Finding a given minimum direct gap among crystals of three elements

Task: find which of 11 crystals of three elements has a minimum direct gap of 2.551 eV, within 0.200 eV. Minimum direct gap calculated one candidate at a time with PBE0@PBE in GPAW. Relaxation was done separately, with r2SCAN. Mean atomic mass is available for every candidate:

<table>
<tr><th>candidate</th><th>mean atomic mass (u)</th></tr>
<tr><td>NbAlO4 (C2/m)</td><td>31</td></tr>
<tr><td>Mg3Hf2O7 (Cmc2_1)</td><td>45</td></tr>
<tr><td>KMgSb (P4/nmm)</td><td>62</td></tr>
<tr><td>Zn2CdO3 (Cm)</td><td>49</td></tr>
<tr><td>MgSb2O6 (P4_2/mnm)</td><td>40</td></tr>
<tr><td>InPS4 (I-4)</td><td>46</td></tr>
<tr><td>Al2CdS4 (I-4)</td><td>42</td></tr>
<tr><td>ZrSi2O6 (C222)</td><td>27</td></tr>
<tr><td>Cd5HgS6 (P3m1)</td><td>80</td></tr>
<tr><td>SnSiO4 (Pmma)</td><td>35</td></tr>
<tr><td>Mg5Te3Se2 (C2/m)</td><td>66</td></tr>
</table>

Among crystals of three elements, those with a higher mean atomic mass have mostly had a smaller minimum direct gap in earlier results, so the search uses mean atomic mass as a guide. The first candidate, SnSiO4, gives 5.008 eV. Above target. The next candidate, Zn2CdO3, has a higher mean atomic mass of 49 u and returns 2.524 eV. That meets the target of 2.551 eV, so this crystal is the one looked for. Stopped after two runs.